For InCu4Bi (P-6m2) I look for the pressure that brings the lattice parameter a to 4.48 Å, give or take 0.01 Å, using r2SCAN in VASP. My calculations are restricted to 0, 4, 8 and 12 GPa, so the answer has to come from those runs.

First run at 0 GPa: 4.52 Å.

The last result is too high, and pressure usually shortens the lattice parameters. I therefore chose 4 GPa as the next setting. Result: 4.47 Å.

This is close enough to 4.48 Å, and the search ends.